This search concerns AlGaInSb3 (Imm2): which biaxial strain in the (100) plane brings its in-plane stress to 0.9 GPa, within 0.2 GPa? Each run is a calculation with PBEsol in the unnamed code. Calculations are possible at -2, -1, +1 and +2 % and at no other settings.

Starting at −2 %, the result is −2.0 GPa.

As more stretching needs more tensile stress, and the present result is too low, the setting +1 % lies on the appropriate side. Its run gives 1.0 GPa. This is within the tolerance, and the search ends here.